Zr2Cu (C2/m): finding the share of Zr replaced by Hf that gives the wanted volume per atom

I wanted the share of Zr replaced by Hf at which Zr2Cu (C2/m) has a volume per atom of 18.315 Å³, to within 0.020 Å³. To find it, I ran PBEsol in the unnamed plane-wave code. The only settings available for runs are 0, 25, 50, 75 and 100 %.

The first run, at 0 %, gives 18.800 Å³.

Since the starting setting was already an extreme one and the result was too high, I could only move in one direction. The next run, with 25 %, gives 18.636 Å³.

Drawing a straight line through the last two results puts the target near 74 %. So next is 75 %, giving 18.368 Å³.

I kept going the same way, to 100 %, and got 18.247 Å³.

No available setting hits the target. The results for 75 % and 100 % bracket 18.315 Å³, yet both miss the tolerance. I note 75 % as the closest, at 18.368 Å³, and a linear interpolation puts the target at roughly 86 %.